Finding the biaxial strain in the (001) plane that gives Hf2Au (I4/mmm) the wanted volume per atom

At what biaxial strain in the (001) plane does the volume per atom of Hf2Au (I4/mmm) come to 19.832 Å³, to within 0.020 Å³? I looked for it with PBEsol, run in the unnamed plane-wave code. The runs are limited to -1.5, -0.75, 0, +0.75 and +1.5 %.

Starting at +0.75 %, I got 19.932 Å³. Right now the value is too high. Since stretching a crystal usually gives it more volume, I moved to 0 %. The value there is 19.833 Å³. This one is within the tolerance. The search is finished.